### Selecting from crystals of space group Cm by band gap

We look for a crystal among 12 crystals of space group Cm with a band gap of 1.741 eV, to within 0.100 eV. Each candidate is calculated separately, using r2SCAN+D4 in VASP. We did not relax the structures with the same method: that step was done with PBEsol.

The following table gives the known mean atomic mass of each candidate.

```
candidate,mean atomic mass (u)
MgZnO2,30.42
Cu5TeS4,57.36
AlGa3O6,33.21
Zn2Cd3Se2S3,72.21
AlGaS3,38.58
AlGa2InO6,37.72
AlGaSe3,66.72
BiSb3Te4Se2,124.26
Mg4Te2SeS,57.93
Al2GaInN4,36.82
AlGaO3,28.94
Cs2IBrO6,56.86
```

For crystals of space group Cm, earlier results suggest that the band gap is mostly smaller when the mean atomic mass is higher. The choice of candidates follows this trend. First up is MgZnO2, with a result of 2.281 eV. Since the value is too high, we pick AlGaS3, whose mean atomic mass is higher at 38.58 u. The calculation gives 1.688 eV. That settles it after two runs: this crystal is the one we were looking for.